At which biaxial strain in the (0001) plane does the density of AlInAs2 (R3m) reach 4.969 g/cm³, within 0.006 g/cm³? We answer this with GFN1-xTB calculations in tblite. The setting must come from the list -1.6, -0.8, 0 and +0.8 %, as these are the only values at which a run is possible.

A first calculation at 0 % returns 5.011 g/cm³. The value so far is too high. Since stretching a crystal usually lowers its density, the next run moves to +0.8 %, which gives 4.970 g/cm³. Here the result reaches the target of 4.969 g/cm³ within the tolerance, and the search ends.